Which of 11 crystals of space group P6_3/mmc that contain carbon has a Debye temperature of 582.6 K, within 10.0 K? The Debye temperature is calculated with MACE-MPA-0 in MACE, one candidate at a time.

Earlier calculations give the volume per atom of each candidate:

| candidate | volume per atom (Å³) |
|---|---|
| Ta2Al3C4 | 11.265 |
| NbMnC2 | 9.855 |
| Nb3AlC2 | 13.658 |
| V4ZnC3 | 10.528 |
| Ti3AlC2 | 12.694 |
| Sb2CS | 19.134 |
| V3AlC2 | 10.937 |
| Zr2SeC | 16.637 |
| Nb2RuC | 14.111 |
| C | 5.765 |
| Zr4AlC3 | 15.266 |

For crystals of space group P6_3/mmc that contain carbon, earlier results link a larger volume per atom to a lower Debye temperature in most cases. The choice of the next candidate follows this trend.

For the first candidate, Sb2CS, the Debye temperature comes out as 317.0 K.

The result is too low. A crystal with a smaller volume per atom follows, Zr2SeC at 16.637 Å³, and gives 466.1 K.

By a linear estimate, the target lies at a volume per atom of about 14.686 Å³. The next candidate is Nb2RuC, nearest at 14.111 Å³, with a result of 387.6 K.

For Nb2RuC, the result moved the wrong way. The volume per atom is therefore not the only guide. Since the value lies below the target, Ti3AlC2 is chosen next for its smaller volume per atom of 12.694 Å³. It yields 697.4 K.

A straight line through the last two results puts the target at a volume per atom of about 13.219 Å³. Of the crystals left, Nb3AlC2 comes nearest (13.658 Å³) and gives 579.9 K.

The result lies within the tolerance, so this crystal is the one sought. The search took five runs.